Biaxial strain in the (001) plane as a control parameter for the strain normal to the plane of GaIn3N4 (Cm)

For GaIn3N4 (Cm), the biaxial strain in the (001) plane is varied until the strain normal to the plane comes within 0.200 % of 1.950 %, with each setting calculated in the unnamed code at the PBE level. Only the settings -2.4, -1.2, +1.2 and +2.4 % are available for runs.

A first calculation at +2.4 % yields -2.115 %. The next setting is -1.2 %, since the value so far is too low and a crystal that is stretched in a plane usually gets thinner across it. The run with -1.2 % returns 1.047 %. From a linear estimate based on the last two results, the target is expected near -2.2 %. The closest setting that can be used is -2.4 %, where 2.090 % is obtained. The search therefore ends, the target of 1.950 % having been reached within the tolerance after three runs.

For reference, all runs are tabulated below in order of execution.

```
strain (%)  normal strain (%)
2.4                    -2.115
-1.2                    1.047
-2.4                    2.090
```